The question was which of these 10 crystals that contain cobalt has a mean nearest-neighbour distance of 1.982 Å, give or take 0.020 Å. I ran the candidates one by one with SevenNet-l3i5 in SevenNet. For guidance I used the mean atomic mass, which is known for all of them:

| candidate | structure | mean atomic mass (u) |
|---|---|---|
| GaCo3 | P6_3/mmc | 61.6 |
| AlCo4Ge | P-6m2 | 55.9 |
| FeCoB2 | I-4m2 | 34.1 |
| Sc2CoGeN4 | P-6m2 | 34.7 |
| Co3Ni4Cu | P2/m | 59.4 |
| CoNiB2 | Pmn2_1 | 34.8 |
| Co3NiSi4 | R3 | 43.5 |
| Co3PtSi4 | R3 | 60.5 |
| YFeCo | Imma | 67.9 |
| CoNi2Si6 | Immm | 38.3 |

For crystals that contain cobalt, earlier results show a clear trend. A higher mean atomic mass usually means a larger mean nearest-neighbour distance. So I picked candidates with that in mind.

I started with Co3PtSi4, which gave 2.356 Å. The value was too high, so the next candidate needed a lower mean atomic mass. CoNi2Si6 has 38.3 u. Its result was 2.323 Å. That is too high, so I picked a crystal with a lower mean atomic mass: Sc2CoGeN4, at 34.7 u. It gave 1.989 Å. That matches 1.982 Å within the tolerance. This is the one. It took three runs.